Films with (11-20) faces that contain phosphorus: screening for a target ionisation energy

The task is to find which of 11 films with (11-20) faces that contain phosphorus has an ionisation energy of 5.64 eV, within 0.10 eV. The ionisation energy is calculated for one candidate at a time with r2SCAN in the unnamed code. Prior to these calculations, all structures had been relaxed using PBE.

The band gap of each candidate is known from earlier calculations and is listed below.

| candidate | crystal structure | film | band gap (eV) |
|---|---|---|---|
| Ga3InP4(11-20) | P3m1 | 4.0 Å | 2.2 |
| Cs4PBr(11-20) | R-3m | 9.4 Å | 0.2 |
| Al2AsP(11-20) | R3m | 6.0 Å | 0.6 |
| GaIn4P5(11-20) | R3m | 4.2 Å | 2.1 |
| Ga5AsP4(11-20) | R3m | 3.9 Å | 2.1 |
| In2AsP(11-20) | R3m | 4.3 Å | 2.0 |
| In4P3N(11-20) | R3m | 10.2 Å | 0.7 |
| AlGaPN(11-20) | R3m | 3.5 Å | 0.9 |
| BaCaGa4P4(11-20) | P-3m1 | 7.9 Å | 0.3 |
| Al5P3N2(11-20) | R3m | 3.6 Å | 2.3 |
| In2SbP(11-20) | P3m1 | 8.9 Å | 1.3 |

Earlier results for films with (11-20) faces that contain phosphorus show that those with a larger band gap mostly have a higher ionisation energy. This trend guides the choice of candidates here. The search began with Cs4PBr(11-20). Its ionisation energy came out as 1.77 eV. The result falls short of the target. The next candidate is therefore Ga3InP4(11-20), whose band gap is larger at 2.2 eV. Its result was 5.96 eV. Drawing a straight line through the previous two results pointed to a band gap of about 2.0 eV. Among those left, In2AsP(11-20) (2.0 eV) was closest. Its result was 5.49 eV. The value lies below the target. The next calculation was for GaIn4P5(11-20), which has a larger band gap (2.1 eV), and the result was 5.69 eV. This identifies the crystal in question, and no further candidates were examined.